We want the share of Zn replaced by Mg at which Zn4TeS3 (Amm2) has a Young's modulus of 42 GPa, give or take 1 GPa. The runs below use MACE-MPA-0 in MACE 0.3.16. The choice is limited to 25, 50, 75 and 100 %, so any answer has to be one of those.

I started at 100 %, which gives 39 GPa.

The first run already used the setting at the end of the range, and the value came out too low. That leaves only the settings on one side to try, so the next run was 75 %. It gave 42 GPa. The result is within the tolerance around the target, which ends the search after two runs.